For SiGe5N8 (R-3m), the mean nearest-neighbour distance should come to 1.919 Å, within 0.002 Å. Calculations with PBEsol in VASP 6.6.1 determine the biaxial strain in the (0001) plane needed. Calculations are available only at the following settings: 0, +1, +2 and +3 %.

Starting at +2 %, the run gives 1.929 Å. So far the result is too high. It is known that stretching a crystal usually moves its atoms apart. The search therefore continues with 0 % and obtains 1.907 Å. Drawing a straight line through the last two results puts the target near +1.1 %. At the nearest setting, +1 %, the result is 1.918 Å. The run at +1 % gives 1.918 Å, which meets the target. That ends the search after three runs.